### The biaxial strain in the (010) plane at which Nb2O5 (Pmmn) attains a given volume per atom

The biaxial strain in the (010) plane is sought at which Nb2O5 (Pmmn) has a volume per atom of 14.54 Å³, within 0.02 Å³, using calculations with PET-OMat-S in UPET 0.3.1. No settings other than -3, -2, -1 and 0 % were accessible to the calculations.

The search starts at 0 %, which gives 14.70 Å³. Since stretching a crystal usually gives it more volume and the present value is too high, −2 % is the natural next setting. It yields 14.38 Å³. A linear estimate from the last two runs puts the target near −1.0 %. The closest setting available is −1 %, which gives 14.54 Å³. This is close enough to the target, and three runs suffice.